The aim was to find the biaxial strain in its plane at which the mean nearest-neighbour distance of Sb2Te2Se (single layer) reached 2.945 Å, within 0.002 Å. This was determined by calculations with LDA in CP2K. The available settings were limited to 0, +1.2, +2.4 and +3.6 %, and no runs were made at other values.

The search began at 0 %, where the calculation gave 2.929 Å. The value so far was too low. Since stretching a crystal usually moves its atoms apart, the next run used +2.4 %, which gave 2.952 Å.

From the last two runs, a linear estimate placed the target at roughly +1.7 %. The nearest setting available was +1.2 %, which gave 2.941 Å. +1.2 % and +2.4 % were neighbouring settings, and the target of 2.945 Å lay between their results, but neither result was within the tolerance. The closer one came from +1.2 %, with 2.941 Å. A straight line between the two results reached 2.945 Å at about +1.6 %.